### Target maximum zone-centre phonon frequency without LO shift for RbLaS2 (R-3m): search over biaxial strain in the (0001) plane

Calculations with WC in SIESTA are used to determine the biaxial strain in the (0001) plane at which the maximum zone-centre phonon frequency without LO shift of RbLaS2 (R-3m) equals 237.2 cm⁻¹, within 1.0 cm⁻¹. Calculations are available only at the following settings: -2, -1, 0, +1 and +2 %.

Run 1 is made at 0 % and gives 242.1 cm⁻¹. Too high so far. The direction cannot be inferred from a single run, so the next run is at -1 %, with a result of 245.1 cm⁻¹.

A straight line through the last two runs reaches the target at about +1.6 %. The nearest available setting is +2 %, which gives 234.5 cm⁻¹. Linear estimation from the last two runs places the target near +1.2 %. The closest available setting, +1 %, gives 239.3 cm⁻¹. Neither +1 % nor +2 % gives a result within the tolerance of the target value, although the target of 237.2 cm⁻¹ lies between their results and no setting lies between them. The best available result is 239.3 cm⁻¹, at +1 %. By linear interpolation, the target would be reached near +1.4 %.